### Ge2N2O (Imm2): adjusting share of Ge replaced by Si to reach a set lattice parameter a

This search aimed to find the share of Ge replaced by Si that brings the lattice parameter a of Ge2N2O (Imm2) to 2.91 Å, within 0.01 Å. All runs used PBE in VASP 6.6.1. Calculations could be set up at 0, 25, 50, 75 and 100 % and at no other settings.

The search began at 25 %. The result was 3.05 Å. Too high. With only one point the direction was unclear, so we ran a second calculation at 75 %, which gave 2.96 Å.

The change was in the right direction and not large enough, so the next run went further, to 100 %, giving 2.91 Å. It lay within the tolerance, and the search stopped there.